Biaxial strain in the (001) plane needed for a target Fermi velocity in InSb (rock salt)

Goal: find the biaxial strain in the (001) plane at which InSb (rock salt) has a Fermi velocity of 9.79 ×10⁵ m/s, within 0.01 ×10⁵ m/s. We use r2SCAN calculations in VASP. The data set covers 0, +0.5, +1 and +1.5 % and no other settings.

We start at 0 %. This gives 9.86 ×10⁵ m/s. At the end setting of the first run, the value was too high. So the search can only move one way. +0.5 % comes next, with a result of 9.79 ×10⁵ m/s. This is close enough to 9.79 ×10⁵ m/s. The search is complete.